### Finding the pressure at which BP (wurtzite) reaches a target longitudinal speed of sound

The aim of this numerical experiment is to find the pressure at which the longitudinal speed of sound of BP (wurtzite) reaches 11.525 km/s, within 0.030 km/s, using PBEsol calculations in Quantum ESPRESSO. Runs are available at 0, 4, 8 and 16 GPa and at no other setting.

We begin at 0 GPa, where the calculation yields 11.367 km/s. With the first run placed at the outermost setting and its result below the target, every remaining candidate lies on one side. The next step is 4 GPa, and it gives 11.544 km/s. The search thus ends at 4 GPa, where the value of 11.544 km/s agrees with the target within the tolerance. It took two runs. Interpolation between the results places the exact value of 11.525 km/s at about 3.57 GPa.